## Dependence of the pressure of BeO (wurtzite) on the isotropic strain and choice of a working point

The question here is which isotropic strain gives BeO (wurtzite) a pressure of -19.8 GPa, to within 4.0 GPa. Calculations with PBE, run in the unnamed plane-wave code, are used to answer it. The possible settings for a run are limited to -5.68, -2.21, -0.91 and +3.99 %, so the answer has to be found among these values.

The first run, at -0.91 %, gives 6.0 GPa. The present result is too high, and compressing the lattice raises the pressure. This points to +3.99 % as the next setting. There the value comes out at -19.7 GPa. That is within the tolerance, and no further run is needed.